The strain normal to the plane of Si2Ge9Sn (P3m1) as a function of biaxial strain in the (0001) plane

The aim was to find the biaxial strain in the (0001) plane at which the strain normal to the plane of Si2Ge9Sn (P3m1) came to 1.9 %, within 0.3 %. The runs used CHGNet 0.3.0 in the chgnet package. Only a fixed set of settings was available for the simulations: -2.4, -1.2, +1.2 and +2.4 %.

A first calculation at +2.4 % yielded −3.0 %.

The value so far was too low. Since a crystal that is stretched in a plane usually gets thinner across it, the next run used −1.2 %, which gave 1.8 %.

With that, the target of 1.9 % was met, and the search stopped.